At which biaxial strain in the (001) plane does the minimum direct gap of Zn2Te3O8 (C2/c) reach 3.979 eV, within 0.009 eV? Calculations with LAK in VASP 6.6.1 answer this. These calculations use structures relaxed with PBEsol. Runs are available only at 0, +1, +2 and +3 %.

A first calculation at 0 % yields 3.800 eV. With the first run at an extreme setting and its value too low, the search can only continue to one side. +2 % gives 3.950 eV. Right direction, too short a step. Going on to +3 % gives 3.978 eV. The target, 3.979 eV, is met within tolerance, and the search ends.